# Search over biaxial strain in the (001) plane for a chosen density of NiRuGe2 (Pmc2_1)

I looked for the biaxial strain in the (001) plane that gives NiRuGe2 (Pmc2_1) a density of 9.291 g/cm³, allowing 0.020 g/cm³ either way. The calculations use PBEsol in VASP. The available runs cover -1.2, 0, +1.2 and +2.4 % and nothing in between.

I start at +1.2 % and get 9.041 g/cm³.

At this point the value was too low, and it is known that stretching a crystal usually lowers its density. Following that, I tried -1.2 %, which gave 9.289 g/cm³.

This lies close enough to the target of 9.291 g/cm³, and I stopped after two runs.